Here we have 12 crystals of four elements, and we want the one whose net spin moment per atom is 0.432 μB, within 0.040 μB. We'll compute net spin moment per atom candidate by candidate with PBEsol in GPAW.

The table below collects the density of states near the Fermi level of the candidates, as found in earlier calculations.

```json
[
  {"candidate": "BaMgIrO4 (I4mm)", "DOS within 0.2 eV of the Fermi level (states/eV per atom)": 0.52},
  {"candidate": "MnWAsP (P3m1)", "DOS within 0.2 eV of the Fermi level (states/eV per atom)": 0.57},
  {"candidate": "CrCoBi2O6 (P4mm)", "DOS within 0.2 eV of the Fermi level (states/eV per atom)": 0.34},
  {"candidate": "MnFe2CoGe2 (P3m1)", "DOS within 0.2 eV of the Fermi level (states/eV per atom)": 0.62},
  {"candidate": "Sr2CoCuO6 (P4/mmm)", "DOS within 0.2 eV of the Fermi level (states/eV per atom)": 0.63},
  {"candidate": "TiFe2BiO6 (C2/m)", "DOS within 0.2 eV of the Fermi level (states/eV per atom)": 0.49},
  {"candidate": "CrW3CN3 (Pm)", "DOS within 0.2 eV of the Fermi level (states/eV per atom)": 0.52},
  {"candidate": "Mn2CoCuGe2 (P-6m2)", "DOS within 0.2 eV of the Fermi level (states/eV per atom)": 0.69},
  {"candidate": "Mn2GaCdNi4 (R-3m)", "DOS within 0.2 eV of the Fermi level (states/eV per atom)": 0.74},
  {"candidate": "CoNiCuPt (Pmmm)", "DOS within 0.2 eV of the Fermi level (states/eV per atom)": 1.37},
  {"candidate": "MnFeNi3Pd3 (P2/m)", "DOS within 0.2 eV of the Fermi level (states/eV per atom)": 0.69},
  {"candidate": "La2AlCoO6 (P4/mmm)", "DOS within 0.2 eV of the Fermi level (states/eV per atom)": 0.34}
]
```

So to pick the next candidate, we lean on what earlier results show for crystals of four elements: those with a higher density of states near the Fermi level mostly have a larger net spin moment per atom. Our first calculation is for Mn2CoCuGe2, and it gives 0.867 μB. Too high. Next is CrCoBi2O6, whose density of states near the Fermi level is lower at 0.34 states/eV per atom, and it gives 0.296 μB. A linear estimate from the last two runs points to a density of states near the Fermi level of around 0.42 states/eV per atom. So next is TiFe2BiO6, at 0.49 states/eV per atom, and the result is 0.415 μB. So this is the crystal we were looking for.